The pressure at which the lattice parameter c of Zn4Se3S (Pmm2) reaches 11.884 Å within 0.050 Å is sought. It is determined by rev-vdW-DF2 calculations with VASP 6.6.1. Only 0, 2, 4 and 6 GPa are supported as settings for new runs.

The first run, at 2 GPa, gives 12.173 Å. It is known that pressure usually shortens the lattice parameters. With the current value too high, 4 GPa was therefore chosen next, and 11.898 Å was obtained. Since the target is reached within the tolerance, the search is complete.